Using r2SCAN in VASP, the formation energy is calculated for candidates from 12 crystals that contain boron in turn until one lies within 0.040 eV/atom of −0.795 eV/atom. The table lists the mean nearest-neighbour distance of each candidate, taken from earlier calculations.

```
candidate	mean nearest-neighbour distance (Å)
ZrTiNb2B8 (Cmmm)	1.994
BaAl2B2O7 (R32)	1.564
ScZrBC2 (Cmcm)	1.796
BaIr2B2 (I4/mmm)	2.391
Ta2WB6 (R-3m)	1.957
AlBP2 (P3m1)	2.088
B3SbAsP (Imm2)	2.071
Al3GaB2N6 (P3m1)	1.725
Ga2BP3 (I-4m2)	2.200
ReB (I4_1/amd)	2.022
BP (zinc blende)	1.962
Ga4B2Sb3N3 (Cm)	2.007
```

To steer the search, the trend from earlier results for crystals that contain boron is used. Where the mean nearest-neighbour distance is larger, the formation energy is mostly higher as well.

Ga2BP3 is calculated first and gives −0.306 eV/atom.

Since the value is above the target, a crystal with a smaller mean nearest-neighbour distance is chosen next. This is B3SbAsP (2.071 Å), which gives 0.011 eV/atom.

Against the trend, B3SbAsP moves the result away from the target. The search continues, with mean nearest-neighbour distance treated as a guide rather than a rule. To bring the value down, ScZrBC2 is calculated next, with a smaller mean nearest-neighbour distance of 1.796 Å. It yields −0.794 eV/atom.

This is within the tolerance. The search ends after three runs with this crystal.